## Search over biaxial strain in the (001) plane for a set mean nearest-neighbour distance in Ta2O5 (Cmmm)

This entry looks for the biaxial strain in the (001) plane at which Ta2O5 (Cmmm) has a mean nearest-neighbour distance of 1.8940 Å, within 0.0030 Å. The runs use PBE in CP2K. Only -3, -1.5, 0, +1.5 and +3 % can be used as settings.

The first calculation is done at 0 %. It gives 1.9332 Å. So far the result is too high. Since stretching a crystal usually moves its atoms apart, the search moves to -3 %. The value there is 1.8951 Å. The result meets the target within the tolerance. No further runs are needed.